## Finding the share of Cd replaced by Mg at which Cd6Te3Se2S (Cm) reaches a target volume per atom

At which share of Cd replaced by Mg the volume per atom of Cd6Te3Se2S (Cm) comes to 28.849 Å³, within 0.080 Å³, is settled here by calculations with PET-OMAD-S in UPET 0.3.1. Only the settings 0, 16.7, 66.7, 83.3 and 100 % were available for the runs.

A first run is made at 83.3 % and gives 29.190 Å³. This is too high, and a single run does not show which way to go, so a second run is made at 16.7 %. It gives 30.223 Å³. The last step went the wrong way, so the next run is at 100 %, on the other side. It gives 28.835 Å³. With this value inside the tolerance, the search is complete after three runs. Between the runs, interpolation places exactly 28.849 Å³ at about 99.3 %.